# Which biaxial strain in the (0001) plane yields the wanted volume per atom for IrMo (R-3m)

Runs with PBEsol in VASP 6.6.1 search for the biaxial strain in the (0001) plane that brings the volume per atom of IrMo (R-3m) to 15.24 Å³, within 0.05 Å³. At 0, +1.5, +3 and +4.5 % a run is possible, and at no other setting.

A first calculation at +1.5 % returns 14.93 Å³. Because stretching a crystal usually gives it more volume, a value that is too low calls for a move toward +4.5 %. There the result is 15.58 Å³.

Drawing a straight line through the last two results puts the target at about +2.9 %. The run at +3 %, the nearest setting, gives 15.25 Å³. That is within the tolerance of the target, so the search ends.

For reference, the runs in the order they were carried out:

| strain (%) | volume per atom (Å³) |
|---|---|
| 1.5 | 14.93 |
| 4.5 | 15.58 |
| 3 | 15.25 |